Selecting a crystal by work function from films with (001) faces that contain silicon

To find which of 13 films with (001) faces that contain silicon has a work function of 3.110 eV within 0.060 eV, I calculated the candidates one by one using VASP 6.6.1 at the r2SCAN level.

For each candidate, the mean nearest-neighbour distance was already available from earlier calculations. These values are as follows.

| candidate | crystal structure | film | mean nearest-neighbour distance (Å) |
|---|---|---|---|
| NiRuSiGe(001) | P2_1 | 9.3 Å | 2.370 |
| SrSi2(001) | P4_332 | 6.5 Å | 2.621 |
| FeSi(001) | P2_13 | 8.8 Å | 2.296 |
| W3Mo2Si10(001) | Fmmm | 11.3 Å | 2.539 |
| OsSi(001) | P2_13 | 4.8 Å | 2.429 |
| HfNi2Si(001) | Pmma | 6.0 Å | 2.392 |
| TiTa2Si3Ge3(001) | C2 | 20.0 Å | 2.595 |
| Co2SiGe(001) | P2_1 | 13.5 Å | 2.290 |
| PtSi(001) | Pnma | 5.9 Å | 2.399 |
| LaSi(001) | Pnma | 12.0 Å | 2.779 |
| TaW3Si8(001) | C2/m | 11.9 Å | 2.548 |
| HfMo2Si6(001) | C222 | 6.5 Å | 2.522 |
| PtRuSiGe(001) | P2_1 | 9.9 Å | 2.372 |

In earlier results for films with (001) faces that contain silicon, those with a larger mean nearest-neighbour distance mostly had a smaller work function. I relied on this when choosing the next candidate.

I began with SrSi2(001), which gave 3.401 eV. The value was too high. LaSi(001) has a larger mean nearest-neighbour distance (2.779 Å) and gave 3.150 eV. With this result inside the tolerance, this crystal is the one sought, found after two runs.